The task is to find, among 10 films with (110) faces that contain cadmium, a crystal whose work function is 3.83 eV, allowing a deviation of 0.05 eV. We calculate the candidates one after another with PBE in Quantum ESPRESSO. For each candidate, the mean nearest-neighbour distance is known from earlier calculations and is shown below.

```
candidate	crystal structure	film	mean nearest-neighbour distance (Å)
LiInCdNi(110)	F-43m	9.0 Å	2.7033
MgCd(110)	Pmma	8.2 Å	2.9793
CdRh2Pb3(110)	Fmm2	10.0 Å	2.7725
Cd2CuAuPb2(110)	F222	9.5 Å	2.7328
NaTl3Cd2(110)	–	8 Å, Cd at the surface	3.2854
Na2CdPb(110)	F-43m	5.3 Å	3.1135
CdCo2Si(110)	P4/mmm	7.9 Å	2.4205
Cd3Hg2O5(110)	–	8 Å, Hg at the surface	2.3324
Li3Al5Cd2(110)	–	11 Å, Cd at the surface	2.7498
CdO(110)	rock salt	6.8 Å	2.2707
```

Earlier results for films with (110) faces that contain cadmium show that those with a larger mean nearest-neighbour distance mostly have a smaller work function. We use this trend to guide our choice.

1. Our starting candidate is LiInCdNi(110), whose work function is found to be 4.10 eV.
2. We are above the target, so we look for a larger mean nearest-neighbour distance. The choice falls on CdRh2Pb3(110), with 2.7725 Å, which gives 4.03 eV.
3. A straight line through the last two results places the target at a mean nearest-neighbour distance of about 2.9702 Å. Of the remaining candidates, MgCd(110) comes nearest, with 2.9793 Å, and it gives 3.81 eV.

This crystal meets the target within the tolerance, which concludes the search.